Identifying which of the crystals that contain nitrogen meets a set effective electron mass

Among 14 crystals that contain nitrogen, a crystal with an effective electron mass of 0.414 mₑ, within 0.020 mₑ, was sought. Candidates were calculated one after another using optB88-vdW in SIESTA. For each candidate, minimum direct gap was available from earlier calculations and is shown here.

| candidate | minimum direct gap (eV) |
|---|---|
| BN (wurtzite) | 8.4 |
| Sc2InN3 (P-3m1) | 2.2 |
| Al4PN3 (Cm) | 0.5 |
| ScGa2N3 (I-4m2) | 2.3 |
| AlIn3N4 (Cm) | 0.3 |
| Ga3AlN4 (Cm) | 2.2 |
| LiH2N (P4_2/ncm) | 3.4 |
| YScIn2N4 (Pmm2) | 1.2 |
| ZnSiN2 (Pna2_1) | 3.8 |
| NaH2N (P4_2/ncm) | 2.4 |
| Ga2InN3 (I-4m2) | 0.5 |
| Y3AlN4 (Cm) | 1.8 |
| YAlN2 (P3m1) | 2.6 |
| HfIN (R-3m) | 2.1 |

In earlier results for crystals that contain nitrogen, a larger effective electron mass was mostly found where the minimum direct gap was larger. This trend guided the search.

The first calculation, for ZnSiN2, gave 0.331 mₑ. The result was below the target, so the next candidate had a larger minimum direct gap. This was BN (8.4 eV), which gave 0.426 mₑ. Its result lay close enough to the target of 0.414 mₑ, so this was the crystal that was looked for.